Tuning the volume per atom of TiO2 (P4_2/mnm) by share of Ti replaced by Si

The aim was to find the share of Ti replaced by Si at which the volume per atom of TiO2 (P4_2/mnm) came to 7.607 Å³, within 0.100 Å³. The runs used LDA+U in Quantum ESPRESSO. Only a fixed set of settings was available for the simulations: 0, 25, 50, 75 and 100 %.

At 0 %, the starting point, the result was 10.184 Å³. An extreme setting opened the search and produced a value above the target. The next step therefore went the only way left, to 50 %, where the result was 8.917 Å³.

That step went the right way but not far enough, so the next run was at 75 %, further on. It gave 8.314 Å³. Since the last step had not gone far enough, a run at 100 % followed. It gave 7.676 Å³. That was close enough to 7.607 Å³, and the search ended after four runs.